### Finding the biaxial strain in the (11-20) plane that gives AuSn (NiAs type) a target density

This work finds, by WC calculations with Quantum ESPRESSO 7.5, the biaxial strain in the (11-20) plane for which the density of AuSn (NiAs type) equals 11.89 g/cm³ to within 0.02 g/cm³. The accessible settings are limited to -4.5, -3, -1.5 and 0 %.

A first calculation at 0 % returns 11.59 g/cm³. At this stage the result is too low. It is known that stretching a crystal usually lowers its density. The search therefore moves to -3 %, which yields 11.88 g/cm³. The result agrees with the target of 11.89 g/cm³ within the tolerance, and the search is complete.